# Finding a target minimum direct gap among crystals with the rock-salt structure

The task: among 8 crystals with the rock-salt structure, find a crystal with a minimum direct gap of 5.7 eV, within 0.1 eV. GPAW with LDA calculates one candidate after another. We use crystal structures that PBE relaxed beforehand.

For every candidate, we already know the mean atomic mass, listed here:

```
candidate  mean atomic mass (u)
GeTe                      100.1
AgCl                       71.7
NaBr                       51.4
CaS                        36.1
TlI                       165.6
RbI                       106.2
PbS                       119.6
NaF                        21.0
```

Earlier results for crystals with the rock-salt structure guide the search. In these crystals, the minimum direct gap is mostly smaller when the mean atomic mass is higher.

We begin with CaS and obtain 3.1 eV. Too low, so we pick a crystal with a lower mean atomic mass, namely NaF at 21.0 u. It yields 5.7 eV. The crystal thus fulfils the condition, and the search ends after two runs.